For Cu (fcc), we look for the biaxial strain in the (001) plane that brings the electron mean free path at 300 K to 40.83 nm, within 0.05 nm. Each setting is calculated with r2SCAN, using the unnamed code. The calculations are limited to -2.4, -1.6, -0.8 and 0 %, and no other settings are possible.

We start at 0 % and obtain 39.87 nm.
First run: extreme setting, value too low. Only the settings on one side remain, so -0.8 % comes next. Result: 40.18 nm.
A straight line through the last two runs reaches the target at about -2.48 %. The nearest available setting is -2.4 %, which gives 40.85 nm.
With this, the target 40.83 nm is met within the tolerance. The search is complete.